We want to find the pressure at which MoP (WC type) has a mean nearest-neighbour distance of 2.4588 Å, give or take 0.0007 Å. The runs use SevenNet-0 in SevenNet 0.13.0. Calculations are possible at 0, 1.5, 3 and 4.5 GPa, and at no other settings.

To begin, we calculate at 0 GPa. The result is 2.4635 Å. The current result is too high. It is known that pressure usually brings the atoms closer together, so the search continues with 1.5 GPa. This gives 2.4587 Å. The result falls within the tolerance, which completes the search. For exactly 2.4588 Å, interpolation between the runs gives a setting of roughly 1.47 GPa.